### The volume per atom of LiAlO2 (R-3m) as a function of biaxial strain in the (0001) plane: locating a target value

The aim here is to find the biaxial strain in the (0001) plane at which the volume per atom of LiAlO2 (R-3m) comes to 8.3 Å³, within 0.1 Å³. Each step is a PET-MAD-S 1.6 calculation run in UPET. Since calculations could be done at -2.4, -1.2, 0, +1.2 and +2.4 % only, the question must be answered among these values.

A first calculation at 0 % yields 8.0 Å³. Because stretching a crystal usually gives it more volume and the current value is too low, the search moves to +2.4 %. The result there is 8.3 Å³. That is close enough to 8.3 Å³, and the search stops after two runs.